To find the pressure at which Sc2ZnSiO6 (I4/m) had a volume per atom of 9.622 Å³, within 0.020 Å³, a series of PET-MAD-S 1.6 calculations was run in UPET 0.3.1. Only the settings 0, 2, 4 and 8 GPa were available for the runs.

A first run was made at 8 GPa and gave 9.342 Å³. The result up to this point had been too low. As pressure lowers the volume per atom, 2 GPa lay on the side that should correct this, and it gave 9.611 Å³. This met the target within the tolerance, which concluded the search.